The following runs, performed with PBE in SIESTA, seek the pressure that brings the mean nearest-neighbour distance of ScAlN2 (P3m1) to 1.928 Å, with a tolerance of 0.002 Å. Calculations are available only at the following settings: 0, 3, 6 and 9 GPa.

At 0 GPa, the initial calculation yields 1.959 Å. So far the result is too high. It is known that pressure usually brings the atoms closer together. The search therefore moves to 6 GPa, which yields 1.938 Å.

A straight line through the last two runs reaches the target at about 8.9 GPa. The nearest available setting is 9 GPa, which gives 1.928 Å. The deviation from the target is within the tolerance, and the search stops here.